### Finding the biaxial strain in the (0001) plane at which MoP (WC type) reaches a given maximum zone-centre phonon frequency without LO shift

At which biaxial strain in the (0001) plane does MoP (WC type) have a maximum zone-centre phonon frequency without LO shift of 381.0 cm⁻¹, within 1.0 cm⁻¹? The calculations below, done with optB88-vdW in SIESTA, answer this. Runs are possible only at -2.4, -1.2, +1.2 and +2.4 %.

At +1.2 %, the first run gives 387.5 cm⁻¹. Since the result is too high and a single run shows no direction, I ran -2.4 % next. It gives 406.7 cm⁻¹. The linear estimate from the last two runs is about +2.4 %. The closest setting available is +2.4 %, giving 380.6 cm⁻¹. This lies within the tolerance of the target, which ends the search.